We're looking through 13 crystals of space group Pm for a mean nearest-neighbour distance of 2.24 Å, with a tolerance of 0.03 Å. The mean nearest-neighbour distance of each candidate is calculated with SevenNet-0 in SevenNet as we go.

The table gives the mean atomic mass for all the candidates, known beforehand.

| candidate | mean atomic mass (u) |
|---|---|
| Zr3TiSi4 | 54.2 |
| NiRu3Si4 | 59.3 |
| GaIn2BN4 | 45.8 |
| K2La2Si3CO12 | 32.2 |
| Fe6Co2Ni3Pt | 68.7 |
| Y7InO12 | 46.5 |
| Ni4SiGe3 | 60.1 |
| Al5B3N8 | 17.5 |
| CrW2Mo5N8 | 63.2 |
| Ni5Pd3 | 76.6 |
| CoPtSiGe | 88.7 |
| AlIn5P6 | 65.6 |
| GdLu4Y3O12 | 65.8 |

Earlier results for crystals of space group Pm show that those with a higher mean atomic mass mostly have a larger mean nearest-neighbour distance, so we use that to choose.

We start with Zr3TiSi4, whose mean nearest-neighbour distance comes out as 2.58 Å.

The value is too high. A crystal with a lower mean atomic mass is taken next, GaIn2BN4 (45.8 u), and gives 1.84 Å.

A straight line through the last two results puts the target at a mean atomic mass of about 50.3 u. Of the candidates left, Y7InO12 is nearest, at 46.5 u, and gives 2.25 Å.

That matches 2.24 Å, so the search ends here after three runs.